The question addressed is at which strain along [110] under uniaxial stress the volume per atom of MgO (rock salt) reaches 9.743 Å³, within 0.010 Å³. This is answered by PW91 calculations in SIESTA. Runs are possible at -1.5, -0.75, 0, +0.75 and +1.5 % and at no other settings.

A first run was made at 0 %, giving 9.789 Å³.

The result so far is too high. Given that stretching a crystal usually gives it more volume, the appropriate next setting is -1.5 %, and the value obtained with it is 9.690 Å³.

A linear estimate from the last two runs places the target near -0.70 %. The closest available setting is -0.75 %, where 9.740 Å³ was obtained.

As the target is reached within the tolerance, the search is stopped. Three runs were made in all.